A value of the biaxial strain in the (0001) plane is sought for which Ta5Si3 (P6_3/mcm) has a strain normal to the plane of -0.59 %, within 0.10 %. The strain normal to the plane is calculated with PBE using VASP. Runs are limited to the following settings: -2, -1, +1 and +2 %.

The first run, at -2 %, gives 1.28 %. The current value being too high, the next setting is taken on the side indicated by the fact that a crystal that is stretched in a plane usually gets thinner across it. At +1 %, -0.55 % is found. Agreement with the target within the tolerance is reached, and the search is closed, two runs having been made.